The volume per atom of InCuO2 (R-3m) as a function of pressure

Problem: determine the pressure that gives InCuO2 (R-3m) a volume per atom of 13.086 Å³ ± 0.040 Å³. Method: PBEsol, as run in VASP. The admissible settings are 0, 3, 6 and 9 GPa, and no values between them are computed.

The first run, at 0 GPa, gives 13.687 Å³. Result so far: too high. Physical basis for the next step: pressure lowers the volume per atom. Next setting: 6 GPa, giving 13.105 Å³. Since this value is within the tolerance, no further run is needed. In total, the search took two runs.